Finding the strain along [010] under uniaxial stress that gives CoIr2RuSi8 (P2/m) a desired mean nearest-neighbour distance

At which strain along [010] under uniaxial stress does the mean nearest-neighbour distance of CoIr2RuSi8 (P2/m) come to 2.3575 Å, within a tolerance of 0.0005 Å? To answer this, a series of PET-OMAD-S calculations was run in UPET. Calculations are available only at -3, -1.5, 0, +1.5 and +3 %, so the answer can be given only in terms of these settings.

The search begins at +3 %, where the calculation yields 2.3607 Å. It is established that stretching a crystal usually moves its atoms apart. As the value found up to this point is too high, the search continued at 0 %, where the calculation gave 2.3531 Å. A straight line through the last two runs reaches the target at about +1.7 %. The nearest available setting is +1.5 %, which gives 2.3573 Å. The result is thus within the tolerance, which concludes the search after three runs.